The question taken up next concerns BP (zinc blende): which share of B replaced by Al gives it a maximum zone-centre vibration frequency of 431.0 cm⁻¹, to within 20.0 cm⁻¹? It is settled by calculations with PBEsol in Quantum ESPRESSO. Calculations are available at 0, 25, 50, 75 and 100 % and at no other settings.

Starting at 0 % gives a value of 811.7 cm⁻¹. Too high a value from the first run, made at the end of the available range, leaves only one direction open. The next run therefore uses 25 % and gives 699.7 cm⁻¹. A straight line through the last two runs reaches the target at about 85 %. The nearest available setting is 75 %, which gives 582.5 cm⁻¹. Since the value moved towards the target without getting there, 100 %, further in the same direction, is tried next and gives 435.1 cm⁻¹. Since this falls within the tolerance, the search is complete.